The task is to find which of 14 crystals that contain copper has a mean nearest-neighbour distance of 2.504 Å, within 0.030 Å. We calculate the mean nearest-neighbour distance one candidate at a time with optB88-vdW in VASP 6.6.1.

The table below lists the known mean atomic mass of each candidate.

| candidate | structure | mean atomic mass (u) |
|---|---|---|
| Al2CuRh | P3m1 | 55.1 |
| Zr2CuSb3 | P-4m2 | 101.9 |
| AlCuAgIr | P3m1 | 97.7 |
| Al2CuPt | P3m1 | 78.1 |
| In3Ni2Cu | Cmmm | 87.6 |
| Cu2Ge | P-62m | 66.6 |
| Cu2O | Pn-3m | 47.7 |
| Cu5Ag | P4/mmm | 70.9 |
| SrCuAuGe2 | I-4m2 | 98.7 |
| ScCuSeO | Pmm2 | 50.9 |
| Cu2Rh | CdI2 type | 76.7 |
| TaCuW2 | P4mm | 153.0 |
| In2CuIr | P4/mmm | 121.4 |
| NiCu | R-3m | 61.1 |

Earlier results show a trend within crystals that contain copper. A higher mean atomic mass mostly comes with a larger mean nearest-neighbour distance, which points to the next candidate.

First, In2CuIr yields 2.835 Å. The result exceeds the target. We move to a lower mean atomic mass and take In3Ni2Cu (87.6 u), which yields 2.643 Å. Fitting a straight line to the last two points gives a mean atomic mass of roughly 63.1 u. Of the remaining crystals, NiCu comes closest at 61.1 u. It yields 2.509 Å. This crystal satisfies the target of 2.504 Å within the tolerance, and the search closes after three runs.